At which pressure does the lattice parameter a of SiO2 (P3_221) come to 4.7086 Å, within 0.0100 Å? This is answered with rigid-ion Morse in LAMMPS 22 Jul 2025. The calculations cover only the settings 0, 1.5, 3 and 6 GPa.

The search starts at 1.5 GPa. This gives 4.8601 Å. The result so far is too high. Since pressure usually shortens the lattice parameters, the next setting is 6 GPa. It gives 4.7132 Å. The result is close enough to the target. The search took two runs.